Target: a maximum zone-centre phonon frequency without LO shift of 274 cm⁻¹, within 30 cm⁻¹, for one of 15 crystals of space group I-4. Calculations are done one at a time with PET-OMat-S in UPET.

Listed here: bulk modulus for every candidate, taken from earlier calculations.

| candidate | bulk modulus (GPa) |
|---|---|
| ZrGe5Pb4 | 39 |
| ZrZnCu2S4 | 74 |
| Be4HgTe5 | 51 |
| GaCuHg2Te4 | 40 |
| Si4GeC5 | 197 |
| VGaCu2Se4 | 62 |
| LiSnBO4 | 77 |
| MnCuAgSiTe4 | 45 |
| Si9C | 99 |
| MnCuAgSnSe4 | 50 |
| Si9Ge | 84 |
| Mg2SiSnN4 | 141 |
| AlGaIn2Sb4 | 41 |
| BeCdSi2P4 | 82 |
| WMoPb2O8 | 66 |

Guide for the choice: in earlier results for crystals of space group I-4, bulk modulus and maximum zone-centre phonon frequency without LO shift mostly rise together.

Run 1 is LiSnBO4. Result: 887 cm⁻¹.

The result is above target. Next comes ZrGe5Pb4, whose bulk modulus is lower at 39 GPa, and it gives 219 cm⁻¹.

On a linear estimate, the required bulk modulus is about 42 GPa. The nearest remaining crystal, AlGaIn2Sb4 with 41 GPa, gives 289 cm⁻¹.

This crystal fits the target, and the search ends after three runs.